Finding the strain along [100] under uniaxial stress that gives PtRu11 (Pmm2) a chosen volume per atom

We look for the strain along [100] under uniaxial stress at which the volume per atom of PtRu11 (Pmm2) reaches 13.735 Å³, within 0.008 Å³, using r2SCAN in the unnamed code. The available settings are -0.75, 0, +0.75 and +1.5 %, and runs are limited to these.

Starting at 0 %, the calculation yields 13.633 Å³. So far the result is too low. Given that stretching a crystal usually gives it more volume, +0.75 % is the natural next step, and it gives 13.684 Å³. From a straight line through the two latest results, the target should lie near +1.50 %. The closest setting, +1.5 %, gives 13.734 Å³. Since this falls within the tolerance, no further run is needed.